The aim here is to find the pressure at which the density of TiTa (P3m1) reaches 11.103 g/cm³, within 0.020 g/cm³. The calculations use PBEsol in GPAW. Only the settings 0, 1.5, 3 and 6 GPa were available for the calculations.

Starting with 0 GPa, we get 10.905 g/cm³. The value so far is too low. Since pressure raises the density, the next setting should lie on the side that corrects this, so we try 1.5 GPa, which gives 11.007 g/cm³. A straight line through the last two runs reaches the target at about 2.9 GPa. The nearest available setting is 3 GPa, which gives 11.106 g/cm³. The result is within the tolerance, so the search is complete after three runs in total.